## The biaxial strain in the (0001) plane required for a set extinction coefficient at 589 nm in P (R-3m)

For P (R-3m), the extinction coefficient at 589 nm depends on the biaxial strain in the (0001) plane. Using r2SCAN+rVV10 in VASP 6.6.1, we search for the biaxial strain in the (0001) plane that gives 3.50, within 0.02. Consider only -3, -2, -1 and 0 %, since runs at any other setting are not possible here.

We begin at 0 % and obtain 3.73.
At the outermost setting the value is too high. The remaining candidates all lie on one side, and the next is -1 %. This run gives 3.63.
Drawing a straight line through the last two results puts the target near -2.3 %. The closest setting available is -2 %. It gives 3.49.
This meets the target of 3.50 within the tolerance. The search ends after three runs.